Adjusting the strain along [001] under uniaxial stress to set the band gap of SiGe5N8 (Pm)

We seek the strain along [001] under uniaxial stress at which SiGe5N8 (Pm) has a band gap of 3.043 eV, to within 0.007 eV, and determine it with r2SCAN calculations in GPAW. We are restricted to the settings -0.75, 0, +0.75 and +1.5 %, since these are the only ones for which calculations can be run.

We begin at 0 % and obtain 3.093 eV.

The value is too high. Since one run alone does not show which way to go, we make a second at +0.75 %, which gives 3.046 eV.

The target of 3.043 eV is thus met within the tolerance, and the search ends.